### Tuning the Debye temperature of GaIn3P4 (Amm2) by share of P replaced by As

For GaIn3P4 (Amm2), we want the share of P replaced by As at which its Debye temperature equals 300.89 K within 3.00 K. Runs with PBEsol in the unnamed code settle this. Calculations were possible only at 0, 25, 50, 75 and 100 %.

We start at 50 %, which gives 280.71 K.

The value is below the target. With only one run we cannot tell which direction helps, so we try 25 % as well, which gives 299.85 K. The result is within the tolerance, so the search is complete after two runs in total.